## Finding the biaxial strain in the (001) plane that gives GeTe (Pnma) the wanted band gap

The aim here is to find the biaxial strain in the (001) plane at which GeTe (Pnma) has a band gap of 0.460 eV, within 0.020 eV. The calculations use r2SCAN+rVV10 in VASP. We only have calculations at -1, 0, +1 and +2 %, so those are the settings to choose from.

The search begins at −1 %, with a result of 0.169 eV.

At the end of the range, the first run gave a value that is too low. That leaves settings on one side only. Next is +1 %, which gives 0.467 eV.

That counts as a match for the target, and the search ends here after two runs.

Between the runs, an interpolated estimate for exactly 0.460 eV is about +0.95 %.